Here is how I searched the 10 crystals that contain germanium for one with an effective hole mass of 2.08 mₑ, to within 0.08 mₑ. Each effective hole mass was calculated separately with PBE in GPAW 26.7.0. Before these calculations, the structures were relaxed with r2SCAN.

Earlier calculations give the minimum direct gap for every candidate, and I have collected these in the following table.

| candidate | minimum direct gap (eV) |
|---|---|
| Si3Ge (P3m1) | 0.766 |
| MgGeO2 (R-3m) | 1.478 |
| MgGeN2 (R-3m) | 2.948 |
| ZnGeO3 (R3c) | 1.765 |
| GeTe (R3m) | 0.772 |
| SiGe (wurtzite) | 0.546 |
| Hf2SiGeO8 (Cmm2) | 2.856 |
| SiGeSnN4 (P2_1/m) | 1.849 |
| ZrTiGe2O6 (I4mm) | 2.655 |
| ZrSi2GeO8 (C2/m) | 3.031 |

For crystals that contain germanium, earlier results show the minimum direct gap and effective hole mass mostly rise together: where the minimum direct gap is larger, the effective hole mass is mostly larger as well. That guided the choice.

My first choice was SiGeSnN4, and its effective hole mass turned out to be 1.60 mₑ. To bring the value up, the next candidate needed a larger minimum direct gap, so I took Hf2SiGeO8 (2.856 eV), which gave 2.11 mₑ. This is therefore the crystal the search was meant to find, reached after two runs.